For ZrRuSi (P-62m), which share of Ru replaced by W gives a formation energy of -0.84 eV/atom? A result within 0.02 eV/atom counts. We find out with PBE in the unnamed plane-wave code. The calculations can be done at 0, 33.3, 66.7 and 100 %. No other settings are available.

The first run, at 0 %, gives -0.94 eV/atom. Since the first setting was at the end of the list and gave a value that is too low, the remaining settings all lie on one side. We take 33.3 %. The result is -0.84 eV/atom. This is close enough to the target of -0.84 eV/atom, and we stop after two runs.